For In3SbAsP (Imm2), we want the biaxial strain in the (001) plane that gives a minimum direct gap of 0.299 eV within 0.003 eV. Calculations with HSE06 in VASP settle this. The crystal structures were relaxed beforehand with PBE. We can run the calculations at -0.75, 0, +0.75 and +1.5 %, and at no other settings.

Our first run is at 0 %. It yields 0.291 eV.

This is too low, and one run does not tell us which way to go. A second run at -0.75 % gives 0.299 eV. The result lies within the tolerance, and the search is done after two runs.